Looking among 12 crystals that contain bismuth for a volume per atom of 33.52 Å³ within 0.30 Å³. Volume per atom is calculated for one candidate at a time, with rev-vdW-DF2 in VASP. Candidates and their known mean atomic mass:

\begin{tabular}{lr}
\hline
candidate & mean atomic mass (u) \\
\hline
ScBiO3 (P4mm) & 60 \\
Bi2Sb2Te5S (Cm) & 133 \\
Bi4Sb2Te3Se4S2 (P-1) & 123 \\
MnBi2Te4 (R-3m) & 140 \\
Bi2Te2S (R-3m) & 141 \\
AgBiTeCl2 (Cmcm) & 103 \\
In3Ge2BiTe8 (Pm) & 123 \\
GaBiTeSe2 (P3m1) & 113 \\
Bi5SbTe8S (Cm) & 148 \\
Bi4P2Se3 (P-3m1) & 126 \\
GeBiSbSe4 (Cm) & 103 \\
GeSnBi4S8 (C2/m) & 92 \\
\hline
\end{tabular}

Among crystals that contain bismuth, a higher mean atomic mass has mostly gone with a larger volume per atom in earlier results. The choice follows this.

First candidate: GaBiTeSe2, volume per atom 27.07 Å³. The result is too low, so Bi5SbTe8S follows, its mean atomic mass higher at 148 u. Result 33.71 Å³. This crystal lies within tolerance of the target, and the search is complete.